The question was at which share of P replaced by As the mean nearest-neighbour distance of CaAgP (P-62m) reaches 2.7291 Å, to within 0.0040 Å. I've tried to answer it with PBEsol calculations in Quantum ESPRESSO. The calculations can only be run at 0, 33.3, 66.7, 83.3 and 100 %.

Starting at 100 %, I obtained 2.7969 Å. The first run used a setting at one end of the range, and its result was too high. That leaves only the settings on one side, so I tried 83.3 % next, which gave 2.7731 Å. Drawing a straight line through the last two results gives about 52 % for the target. The closest setting I could use was 66.7 %, and there the result was 2.7507 Å. The last step helped but fell short, so the next run went further, to 0 %. The result was 2.7184 Å. Going by a straight line through the two most recent runs, the target should lie near 22 %. I used the nearest available setting, 33.3 %, which gave 2.7318 Å. That falls within the tolerance, so no further runs were needed.

Below is a summary of each run mentioned above, kept in the order I ran them.

| share replaced (%) | mean nearest-neighbour distance (Å) |
|---|---|
| 100 | 2.7969 |
| 83.3 | 2.7731 |
| 66.7 | 2.7507 |
| 0 | 2.7184 |
| 33.3 | 2.7318 |